Finding the strain along [110] under uniaxial stress that gives ZrHfN2F2 (P-4m2) its wanted band gap

We ask at which strain along [110] under uniaxial stress the band gap of ZrHfN2F2 (P-4m2) reaches 3.27 eV, within 0.01 eV, and answer this with calculations using PBEsol in VASP. We restrict the runs to 0, +1, +2 and +3 %, and no intermediate settings are computed.

The first run, at 0 %, gives 3.39 eV. With the first run at the edge of the range and its value too high, every remaining candidate lies on one side. The search turns to +2 % and obtains 3.27 eV. This is within the tolerance of the target value, so the search ends.